### Choosing the biaxial strain in the (001) plane that gives CoCu3 (Cmmm) a target mean nearest-neighbour distance

Using GPAW and PBEsol, we search for the biaxial strain in the (001) plane at which CoCu3 (Cmmm) reaches a mean nearest-neighbour distance of 2.4775 Å within 0.0040 Å. Calculations are available only at the following settings: -1.5, 0, +1.5 and +3 %.

At +3 %, the first result is 2.4096 Å.
Our first choice was an extreme setting, and it produced a value that is too low. Only one side of the range is left to search. Running 0 % gives 2.4520 Å.
A straight line through the last two runs reaches the target at about -1.8 %. The nearest available setting is -1.5 %, which gives 2.4797 Å.
We have reached the target of 2.4775 Å within the tolerance, so we stop.

For reference, all runs from this exercise are collected here in the order they were carried out.

| strain (%) | mean nearest-neighbour distance (Å) |
|---|---|
| 3 | 2.4096 |
| 0 | 2.4520 |
| -1.5 | 2.4797 |